We look for a band gap of 2.311 eV, within 0.100 eV, among 15 crystals of space group Cm that contain nitrogen, calculating one candidate at a time with PBE in CP2K. Before these calculations, the structures had been relaxed with a different method, PBEsol. Here are the candidates with their known mean atomic mass:

| candidate | mean atomic mass (u) |
|---|---|
| Sc3AlBN5 | 24 |
| TiNbCN | 42 |
| HfMo2N3 | 69 |
| YSc3B2N6 | 27 |
| Ga3AsPN | 55 |
| Y3Al2GaIn2N8 | 46 |
| AlGa5N6 | 38 |
| YAl4GaN6 | 29 |
| Ga2AsN | 57 |
| GaAlN2 | 31 |
| HfSi2GePb2N8 | 60 |
| Y3AlGaN5 | 43 |
| B2PN | 17 |
| ScAl4InN6 | 29 |
| TiWCN | 64 |

In earlier results for crystals of space group Cm that contain nitrogen, the band gap mostly falls as the mean atomic mass rises, so a higher mean atomic mass points to a smaller band gap. This guides our choice.

The first candidate is GaAlN2, with a band gap of 2.952 eV.

The result is above the target, so we move to a higher mean atomic mass. The crystal TiNbCN, at 42 u, gives 0.000 eV.

Since the value is too low, the next candidate has a lower mean atomic mass: AlGa5N6 with 38 u, giving 2.243 eV.

This crystal meets the target within the tolerance, and the search ends after three runs.